Candidate search by mean nearest-neighbour distance across crystals that contain barium

Using VASP with PBE, 15 crystals that contain barium are screened one at a time for a mean nearest-neighbour distance of 3.6522 Å, within 0.0600 Å. Listed below is the mean atomic mass of each candidate, known in advance.

| candidate | structure | mean atomic mass (u) |
|---|---|---|
| BaCaAl8 | Cmmm | 39.3 |
| BaSrTi2O6 | P4mm | 41.7 |
| BaTi3Pb2O9 | P3m1 | 56.0 |
| Ba3BiP | P6_3/mmc | 130.4 |
| BaHBr | P4/nmm | 72.7 |
| BaMn2O3 | Cmmm | 49.2 |
| BaFeCO2 | P4/mmm | 47.4 |
| Ba4CdHgSn2 | R-3m | 137.5 |
| BaC8 | Fddd | 25.9 |
| Ba2ScTaO6 | P4/mmm | 59.7 |
| BaSrVSnO6 | P3m1 | 49.1 |
| Ba2LiOsO6 | Fm-3m | 56.8 |
| BaGa4Cu3 | P4/mmm | 75.9 |
| BaTiAlBO6 | R3 | 31.9 |
| Ba3Sr3Sn2S2 | P-4m2 | 97.6 |

For crystals that contain barium, earlier results link a higher mean atomic mass to a larger mean nearest-neighbour distance in most cases. The choice of candidates follows that trend. BaC8 was calculated first and gives 1.6111 Å. Too low. Moving to a higher mean atomic mass, the next candidate is Ba3BiP (130.4 u), which gives 3.2487 Å. That is too low, so a crystal with a higher mean atomic mass is next: Ba4CdHgSn2, with a mean atomic mass of 137.5 u. It gives 3.6783 Å. The crystal meets the requirement, so no further candidates are checked. Total: three runs.